I want the biaxial strain in the (0001) plane at which the strain normal to the plane of Hg2SeS (P3m1) reaches 1.14 %, within 0.20 %. I calculate it with PBEsol in Quantum ESPRESSO 7.5. Runs are possible at -2.4, -1.2, +1.2 and +2.4 % only.

Starting point +2.4 %. Result: −2.09 %.
I need to correct a value that is too low. Given that a crystal that is stretched in a plane usually gets thinner across it, the setting to try is −1.2 %. It yields 1.12 %.
That is within the tolerance, so I stop here.